The aim was to find the share of Te replaced by Se at which the maximum zone-centre vibration frequency of BiSbTe2S (Cm) reached 225.07 cm⁻¹, within 2.00 cm⁻¹. Each run was a PET-OMat-S+D3(BJ) calculation in UPET. Only 25, 50, 75 and 100 % were available as settings for the runs.

The search began at 75 %, which gave 237.09 cm⁻¹. The result lay above the target, and a second point was needed to find the direction. At 50 % the value was 225.75 cm⁻¹. The result matched the target of 225.07 cm⁻¹ within the tolerance, and no further runs were made.